The goal is a maximum zone-centre phonon frequency without LO shift of 332.91 cm⁻¹, within 9.00 cm⁻¹. The candidates are 9 crystals with the rock-salt structure. We calculate them one after the other with MACE-MPA-0, using MACE 0.3.16. For each candidate, the bulk modulus is known from earlier work. Here are the values.

| candidate | bulk modulus (GPa) |
|---|---|
| YSb | 58.4 |
| YP | 93.4 |
| NaCl | 20.7 |
| LaP | 68.6 |
| PbSe | 43.6 |
| MgO | 147.8 |
| TiGe | 128.0 |
| ScP | 101.6 |
| CdSe | 56.9 |

Among crystals with the rock-salt structure, the maximum zone-centre phonon frequency without LO shift is mostly higher where the bulk modulus is higher. This is known from earlier results. We choose candidates with it in mind.

1. The search begins with YP, which gives 239.90 cm⁻¹.
2. The value is below the target. So the next crystal should have a higher bulk modulus. TiGe has 128.0 GPa, and it gives 254.61 cm⁻¹.
3. The result is too low, so we go to a higher bulk modulus. The next candidate is MgO (bulk modulus 147.8 GPa). We get 329.80 cm⁻¹.

So this crystal is the one we wanted. We stop.